For Al2SbAs (P3m1), the task is to find the share of As replaced by P at which the lattice parameter c comes to 6.81 Å, give or take 0.01 Å. The runs were done with PBEsol in the unnamed plane-wave code. One thing to be aware of is that the setting cannot be varied freely. Runs are possible at 0, 33.3, 66.7 and 100 % and at no other values.

Starting at 0 %, the value is 6.88 Å. Starting at an extreme setting has a useful consequence here: the value was too high, so every remaining candidate lies on the same side. The next run used 66.7 % and returned 6.80 Å. This is close enough to the target of 6.81 Å, and the search ends after two runs.